**Finding the pressure that gives AlB3N4 (P-6m2) the wanted volume per atom**

The task is to find the pressure that brings the volume per atom of AlB3N4 (P-6m2) to 10.217 Å³, within 0.020 Å³, using optB86b-vdW in VASP 6.6.1. The runs available to us cover 0, 0.5, 1 and 1.5 GPa, and nothing in between.

First we try 0 GPa, which gives 10.675 Å³. We are too high at this point. The physics helps here: pressure lowers the volume per atom. So we move to 0.5 GPa, and that gives 10.503 Å³.

If the change were linear, the target would be at about 1.33 GPa. Nearest to that is 1.5 GPa, and the run there gives 10.226 Å³. Close enough to 10.217 Å³, and the search ends after three runs.